Among 9 crystals with the wurtzite structure, one is to be found whose minimum optical phonon frequency equals 42.54 cm⁻¹ within a tolerance of 9.00 cm⁻¹. The candidates are calculated one after another, with r2SCAN in the unnamed code. The table below lists the volume per atom of the candidates, taken from earlier calculations.

| candidate | volume per atom (Å³) |
|---|---|
| InN | 15.60 |
| CuI | 27.32 |
| GeSn | 28.75 |
| AlN | 10.40 |
| BN | 5.90 |
| CdTe | 35.29 |
| MnO | 13.53 |
| GaN | 11.37 |
| AgI | 35.58 |

The selection is guided by earlier results for crystals with the wurtzite structure, in which a larger volume per atom mostly accompanies a lower minimum optical phonon frequency.

For AlN, taken first, the minimum optical phonon frequency comes out as 249.33 cm⁻¹. This is too high, so a crystal with a larger volume per atom is taken next: GeSn, whose volume per atom is 28.75 Å³. It gives 41.30 cm⁻¹. The search is concluded here, as this crystal gives the required value.